Target: a Debye temperature of 598 K, within 10 K. Candidates: 14 crystals that contain phosphorus. I calculate them one by one with SevenNet-l3i5, in SevenNet. The mean nearest-neighbour distance of every candidate is already known from earlier calculations. I list them here.

```
candidate   structure  mean nearest-neighbour distance (Å)
In2AsP          P-4m2                                 2.62
AlGa5P5N           Cm                                 2.25
Ga6As5P          P3m1                                 2.46
In3As2P         I-4m2                                 2.64
Al3GaPN3           Pm                                 1.96
NiP2             C2/c                                 2.20
Al2GaIn5P8       Fmm2                                 2.46
TaNbP2           Imm2                                 2.53
Al4SbAsP2        Pmm2                                 2.45
In4BiAsP2         R3m                                 2.65
Ba2AsPBr2          P1                                 2.83
InP         rock salt                                 2.77
Al4InP5           R3m                                 2.39
In6As5P          P3m1                                 2.65
```

Among crystals that contain phosphorus, a larger mean nearest-neighbour distance has mostly gone with a lower Debye temperature in earlier results. This guides my choice.

I start with TaNbP2. Its Debye temperature comes out at 443 K. Too low a result was obtained, and the next candidate, AlGa5P5N, was picked for its smaller mean nearest-neighbour distance of 2.25 Å. Its result is 391 K. AlGa5P5N went the wrong way, contrary to the rule of thumb. The mean nearest-neighbour distance does not decide everything. The search goes on. To bring the result up toward the target, we choose a smaller mean nearest-neighbour distance: Al3GaPN3 with 1.96 Å, giving 601 K. Al3GaPN3 reaches 601 K, close enough to 598 K, after three runs.